To find the biaxial strain in the (10-10) plane at which the strain normal to the plane of La2O3 (P-3m1) comes to −2.60 %, give or take 0.30 %, I did a series of LDA runs in VASP. Runs are possible at -2.4, -1.2, +1.2 and +2.4 % and at no other settings.

Starting at −1.2 %, I get 1.38 %.

The result so far is too high. Since a crystal that is stretched in a plane usually gets thinner across it, I moved to +2.4 %, which gives −2.49 %. This lies within the tolerance, which ends the search after two runs.